This search covers 12 crystals that contain yttrium. It looks for a transverse speed of sound of 3.070 km/s, within 0.090 km/s. Each run is a SevenNet-l3i5 calculation in SevenNet for a single candidate.

The candidates and their known mean atomic masses are as follows.

| candidate | mean atomic mass (u) |
|---|---|
| LaYFe2O6 (P-3m1) | 44 |
| YTiTa2O8 (C2) | 52 |
| YNbO4 (P2_1/c) | 41 |
| Y4NiPt3Sb4 (P-43m) | 124 |
| LuYV2O8 (I-4) | 41 |
| YGaO3 (P6_3cm) | 41 |
| Y2AlFe2Sb (Amm2) | 73 |
| Y4AlGaN6 (Cm) | 45 |
| La2YAu3O6 (C2/m) | 88 |
| YAlO3 (R32) | 33 |
| YInCu2 (Heusler) | 83 |
| La3YO (Pm-3m) | 104 |

For crystals that contain yttrium, earlier results link the mean atomic mass to the transverse speed of sound. A higher mean atomic mass mostly means a lower transverse speed of sound. Candidates are chosen accordingly. Run 1: La2YAu3O6. Result: 1.602 km/s. Too low. The next pick is YAlO3, whose mean atomic mass is lower, at 33 u. It gives 3.898 km/s. A straight line through the last two results puts the target at a mean atomic mass of about 53 u. Among those left, YTiTa2O8 comes nearest, at 52 u. It gives 2.536 km/s. The target should lie near a mean atomic mass of 45 u, by a straight line through the last two results. Y4AlGaN6 has 45 u, the nearest value left. The calculation gives 2.817 km/s. The value lies below the target. So the next candidate should have a lower mean atomic mass. YNbO4 is chosen, at 41 u. Its result is 3.897 km/s. The value lies above the target. So the next candidate should have a higher mean atomic mass. LaYFe2O6 is chosen, at 44 u. Its result is 3.026 km/s. The tolerance is met. This crystal is the result of the search.